# Search for the pressure that gives CoCuAg2 (Pmm2) the wanted change in volume per atom

At which pressure does the change in volume per atom of CoCuAg2 (Pmm2) reach -4.4 %, within 0.3 %? This was determined with EAM calculations in LAMMPS. At 3, 6, 9 and 12 GPa, and at no other setting, runs could be performed.

The search begins at 12 GPa, where the result is -7.8 %. Here the opening run sat at a limit of the range and came out too low. The search therefore turns to the remaining side, where 9 GPa gives -6.1 %. Next, 6 GPa is chosen as the available setting nearest to 6.0 GPa, where a straight line through the last two results meets the target. It gives -4.3 %. That is close enough to -4.4 %, and the search concludes after three runs.